The task is to find, among 12 crystals that contain tin, one with a longitudinal speed of sound of 3.14 km/s, give or take 0.08 km/s. Each candidate is calculated in turn with LDA in Quantum ESPRESSO 7.5.

For each candidate, the mean nearest-neighbour distance comes from earlier calculations. They are listed below.

```json
[
  {"candidate": "LaSn2Pb", "structure": "P4/mmm", "mean nearest-neighbour distance (Å)": 3.349},
  {"candidate": "Nb6IrSn", "structure": "Pm-3", "mean nearest-neighbour distance (Å)": 2.590},
  {"candidate": "SnPb3Te4", "structure": "Pm-3m", "mean nearest-neighbour distance (Å)": 3.168},
  {"candidate": "SiSn", "structure": "Pmma", "mean nearest-neighbour distance (Å)": 2.490},
  {"candidate": "Sn3TeSe2", "structure": "P-3m1", "mean nearest-neighbour distance (Å)": 2.978},
  {"candidate": "SrSn3Te4", "structure": "Pm-3m", "mean nearest-neighbour distance (Å)": 3.158},
  {"candidate": "LaSnPb2", "structure": "P4/mmm", "mean nearest-neighbour distance (Å)": 3.380},
  {"candidate": "ScCuSn", "structure": "half-Heusler", "mean nearest-neighbour distance (Å)": 2.628},
  {"candidate": "SnTe", "structure": "rock salt", "mean nearest-neighbour distance (Å)": 3.118},
  {"candidate": "Sr3SnTe4", "structure": "Pm-3m", "mean nearest-neighbour distance (Å)": 3.235},
  {"candidate": "SnSe", "structure": "rock salt", "mean nearest-neighbour distance (Å)": 2.946},
  {"candidate": "SnS", "structure": "rock salt", "mean nearest-neighbour distance (Å)": 2.847}
]
```

Past calculations on crystals that contain tin point to a trend. A larger mean nearest-neighbour distance mostly comes with a lower longitudinal speed of sound. This guides the choice of candidates.

We start with Nb6IrSn. The calculation gives 5.57 km/s. That is too high, so the next candidate should have a larger mean nearest-neighbour distance. The choice is LaSnPb2, whose mean nearest-neighbour distance is 3.380 Å. It gives 3.15 km/s. That makes this crystal the answer. It took two runs to find it.